**The lattice parameter c of SiC (wurtzite) as a function of pressure, with a search for a target value**

For SiC (wurtzite), I want the pressure that puts the lattice parameter c at 5.0485 Å, within 0.0070 Å. The runs use PBEsol in Quantum ESPRESSO. Runs were possible only at 0, 5, 10 and 20 GPa, so the answer is limited to these settings.

My first run is at 5 GPa and yields 5.0102 Å.
So far the result is too low, and pressure usually shortens the lattice parameters. I therefore tried 0 GPa next and got 5.0470 Å.
With this, the search is done. The result is within the tolerance, and it took two runs.